Using PBE in Quantum ESPRESSO 7.5, we looked for the biaxial strain in the (001) plane at which the density of AlAs (zinc blende) comes to 3.537 g/cm³, allowing a deviation of 0.006 g/cm³. Calculations are available only at -1.5, -0.75, 0, +0.75 and +1.5 %, so the answer is limited to these settings.

The first run, at 0 %, gives 3.591 g/cm³. So far the result is too high. Because stretching a crystal usually lowers its density, the search continued with +1.5 % and obtained 3.536 g/cm³. With this the target of 3.537 g/cm³ is met within the tolerance, and the search is complete.